We calculate the mean nearest-neighbour distance of TiNiGe (half-Heusler) with MACE-MPA-0+D3(BJ) in MACE 0.3.16 at several values of the share of Ti replaced by Zr, and stop when it reaches 2.530 Å within 0.005 Å. We restrict the search to 0, 25, 50, 75 and 100 %, since the setup allows runs at these settings only.

The first run, at 0 %, gives 2.423 Å.

At the outermost setting the first run gives a value that is too low. The remaining candidates all lie on one side, and the next run, with 50 %, gives 2.458 Å.

Still short of the target, we push further to 100 %, which gives 2.529 Å.

That meets the tolerance, and the search for 2.530 Å ends here.